## Finding the strain along [0001] under uniaxial stress that gives CoNi2Pt2Si4 (P3m1) a chosen volume per atom

At what strain along [0001] under uniaxial stress does the volume per atom of CoNi2Pt2Si4 (P3m1) reach 14.42 Å³, within 0.01 Å³? We answer this with calculations using PBE in GPAW. Only the following settings are available for runs: -1, -0.5, 0, +0.5 and +1 %.

Starting at 0 %, we find 14.38 Å³.
Because stretching a crystal usually gives it more volume, a result that is too low points toward +0.5 %. Running at +0.5 %, we obtain 14.42 Å³.
The value falls within the tolerance, so no further runs are needed. In all, the search took two runs.